A target band gap among crystals of three elements

The task is to find, among 13 crystals of three elements, a crystal with a band gap of 2.27 eV, to within 0.10 eV, calculating one candidate at a time with PBEsol+U in the unnamed plane-wave code.

Each candidate's mean nearest-neighbour distance is already known from earlier calculations, and the table below lists them:

\begin{tabular}{lrr}
\hline
candidate & structure & mean nearest-neighbour distance (Å) \\
\hline
LiScO2 & P6\_3/mmc & 1.8513 \\
LiCuS & half-Heusler & 2.3891 \\
ScAuO2 & P6\_3/mmc & 2.0476 \\
ZrSiO4 & F-43m & 1.6800 \\
MgCuO2 & P-6m2 & 2.0259 \\
ZrSiO4 & Cmmm & 1.8516 \\
CdZnS2 & R3m & 2.3748 \\
MgZnO2 & R-3m & 2.1115 \\
SrCeO3 & P3m1 & 2.2820 \\
CaWO4 & I4\_1/amd & 1.8733 \\
ZnCdSe2 & R3m & 2.4927 \\
MgZnSe2 & P3m1 & 2.4765 \\
ZrTi3O8 & I-42m & 1.9046 \\
\hline
\end{tabular}

Among earlier results for crystals of three elements, those with a larger mean nearest-neighbour distance mostly have a smaller band gap, so that is what guides the choice here.

First up is MgZnO2, which gives 2.80 eV. We're above the target, so we pick SrCeO3, whose mean nearest-neighbour distance of 2.2820 Å is larger. That gives 2.31 eV. That matches the target of 2.27 eV, so this is the crystal the search was after.